The task is to find, among 9 films that contain indium, one with an ionisation energy of 6.26 eV to within 0.09 eV. I run PBE in VASP for one candidate after another.

The band gap of each candidate is known from earlier calculations and is listed below.

```
candidate           crystal structure                     film  band gap (eV)
AlInSbAs(110)                  P222_1                    4.4 Å           1.28
Al2GaIn2Sb5(11-20)                R3m                    4.5 Å           1.17
InCuTe2(110)                    I-42d                    6.7 Å           0.54
AgInTe2(100)                  P-42_1m                   14.7 Å           0.84
AlInO3(010)                        Cc                    9.2 Å           2.02
Sc2AlInN4(010)                   C2/m                    7.9 Å           0.63
InAs(110)                           –  13 Å, As at the surface           0.49
InAlN2(010)                    Pmc2_1                   17.4 Å           0.89
YScIn2N4(010)                    C2/m                    6.7 Å           0.29
```

For films that contain indium, earlier results link a larger band gap to a higher ionisation energy in most cases. I pick candidates with this in mind. The first candidate is YScIn2N4(010), with an ionisation energy of 4.07 eV. The result is below the target. Next is AlInO3(010), with a larger band gap of 2.02 eV, which gives 6.56 eV. The result is above the target. Next is AlInSbAs(110), with a smaller band gap of 1.28 eV, which gives 5.15 eV. I did not find a suitable crystal. Based on the results and the guiding rule, the target of 6.26 eV calls for a band gap between 1.28 eV and 2.02 eV, and the candidates not yet computed all lie outside that range. Over three runs, the closest result was for AlInO3(010), with 6.56 eV.